Let's search 16 sheets that contain bromine for one whose electron affinity comes to 4.886 eV, within 0.100 eV, calculating one candidate at a time with PBEsol in Quantum ESPRESSO. Here is the mean nearest-neighbour distance for every candidate, taken from earlier calculations:

| candidate | mean nearest-neighbour distance (Å) |
|---|---|
| ZrPbBr6 | 2.6690 |
| HgBr2 | 2.6381 |
| TiCdBrCl5 | 2.3919 |
| TiCdBr6 | 2.5366 |
| AuBr | 2.7553 |
| Al2PBr | 2.4647 |
| InBr | 2.9602 |
| AgBr | 2.7264 |
| LiBrO4 | 1.7089 |
| In4BrCl3 | 2.8375 |
| CuBr | 2.4469 |
| BiSBr | 2.8231 |
| In4Br3Cl | 2.9175 |
| CdGeBr6 | 2.5269 |
| LiBiBr4 | 2.7790 |
| TiCdBr3Cl3 | 2.4369 |

Earlier results for sheets that contain bromine show that those with a larger mean nearest-neighbour distance mostly have a smaller electron affinity, so we use that to choose. The search opens with ZrPbBr6, with an electron affinity of 4.210 eV. This undershoots. The search turns to Al2PBr, whose mean nearest-neighbour distance is smaller at 2.4647 Å. The result is 4.365 eV. If the change between the last two results were linear, the target would sit at a mean nearest-neighbour distance of about 1.7780 Å. Among those left, LiBrO4 is closest at 1.7089 Å. It gives 4.923 eV. This is the crystal that meets 4.886 eV, and we stop.